Among 11 crystals of space group I4/mmm that contain fluorine, we calculate the density of one candidate at a time with PBEsol in VASP, looking for one within 0.100 g/cm³ of 5.107 g/cm³.

The mean atomic mass of every candidate is already known:

```
candidate	mean atomic mass (u)
Na2Li3F5	16.2
Al2TlAgF8	43.2
Na5Li3F8	18.0
Na3In2F5	39.4
Ca2Fe2S2OF2	34.4
Na2MgF4	20.9
Ba2Fe2S2OF2	56.1
Sr2Ti2Bi2OF2	82.5
Cs2AuF4	77.0
Rb3TiF6	41.8
CrIn2F4	51.1
```

The choice is guided by a pattern seen earlier in crystals of space group I4/mmm that contain fluorine. Those whose mean atomic mass is higher mostly have a higher density.

We start with Ba2Fe2S2OF2, which comes out at 5.362 g/cm³. The value lies above the target. A crystal with a lower mean atomic mass should help, so CrIn2F4 (51.1 u) is next, giving 5.110 g/cm³. That settles it: this crystal is the one we were after.